Finding a crystal with a specified minimum direct gap among crystals that contain oxygen

This search looks for a minimum direct gap of 0.450 eV, within 0.100 eV, among 13 crystals that contain oxygen. Each candidate is calculated in turn with LDA in GPAW. Previous calculations provide the formation energy for all candidates. The table below collects them.

```
candidate,formation energy (eV/atom)
SiO2 (P6_222),-3.025
HfO2 (P2_1/c),-3.905
MgSi2GeO6 (R3),-2.615
TiGeO4 (Cmmm),-2.708
ScTaSi2O8 (I-4m2),-3.312
MgO (P6_3/mmc),-2.978
SiPbO4 (Pmn2_1),-1.912
Ge2N2O (Imm2),-0.765
YNbO4 (P-4m2),-3.395
LuAlO3 (R-3),-3.541
YScO3 (R-3c),-3.857
ScTaO4 (P-4m2),-3.476
TaAlGe2O6 (Fm-3m),-2.261
```

Earlier results for crystals that contain oxygen show that a higher formation energy mostly goes with a smaller minimum direct gap. This trend guides the choice of candidates.

1. Our first candidate, ScTaO4, yields 2.903 eV.
2. The result is too high. We therefore pick a crystal with a higher formation energy: SiPbO4, at −1.912 eV/atom. It gives 0.454 eV.

The search is complete after two runs, as this crystal meets the target within the tolerance.